Our question is simple to state: what biaxial strain in the (0001) plane brings the minimum direct gap of SiC (P6_3mc) to 3.239 eV, to within 0.010 eV? Calculations with PBE in FLEUR will tell us. Before these calculations, the crystal structures had been relaxed with a different method, PBEsol. Runs are available at -3.6, -2.4, -1.2 and 0 % and at no other settings.

To begin, we try 0 %. The result is 3.349 eV.

The value from the first run, made at the end of the range, is too high. The remaining settings all lie on one side, so -1.2 % comes next. It yields 3.304 eV.

From a linear estimate through the last two runs we get about -2.9 %, so we run at the nearest available setting, -2.4 %. It gives 3.236 eV.

This is within the tolerance of the target, so the search ends here after three runs.

The table below lists every run described above, in the order in which it was made.

| strain (%) | minimum direct gap (eV) |
|---|---|
| 0 | 3.349 |
| -1.2 | 3.304 |
| -2.4 | 3.236 |